The following question is considered: which of 14 crystals that contain indium has a band gap of 1.08 eV, within 0.04 eV? The band gap is obtained with PBEsol in VASP, one candidate after another. The geometries had been obtained in advance by relaxation with LDA. The following table gives the mean atomic mass of the candidates, which is available before any calculation is made.

```
candidate          mean atomic mass (u)
Al5InN6 (P-3m1)                    27.8
Al5In3As8 (Amm2)                   67.4
Al3Ga2In3As8 (Pm)                  72.8
Ga2In2P3F3 (R3)                    51.9
Al2InBSb4 (R3m)                    83.3
GaIn2Sb3 (I-4m2)                  110.8
YSc2In2N5 (Imm2)                   47.8
YInAu4 (F-43m)                    165.3
VInPb2O6 (P4/mmm)                  67.6
Sc5InN6 (P-3m1)                    35.3
GaInN2 (P3m1)                      53.1
In2CS (R3m)                        68.4
MgIn2SiO6 (I4/m)                   37.8
In4S3 (Pnnm)                       79.4
```

The choice is guided by a trend seen in earlier results for crystals that contain indium: among them, a higher mean atomic mass mostly goes with a smaller band gap.

A value of 0.00 eV results for GaIn2Sb3, the first candidate. To raise the result, a crystal with a lower mean atomic mass is required, and Al5In3As8, with 67.4 u, is selected. It gives 1.09 eV. Since this value lies within the tolerance, the crystal is identified as the one that was sought, two runs having been made in all.